### Finding the pressure that gives Al2SbP (R3m) a chosen maximum zone-centre phonon frequency without LO shift

This search looks for the pressure that gives Al2SbP (R3m) a maximum zone-centre phonon frequency without LO shift of 405.4 cm⁻¹, to within 0.8 cm⁻¹. Each run is an RPBE calculation in VASP 6.6.1. Calculations are available only at 0, 0.5, 1 and 2 GPa.

The first run, at 0 GPa, gives 397.8 cm⁻¹. A result that is too low at an extreme setting leaves settings on one side only. The search therefore continued with 1 GPa. This run gave 405.8 cm⁻¹.

This is close enough to the target. The search took two runs in all. Interpolating between the runs, exactly 405.4 cm⁻¹ corresponds to about 0.950 GPa.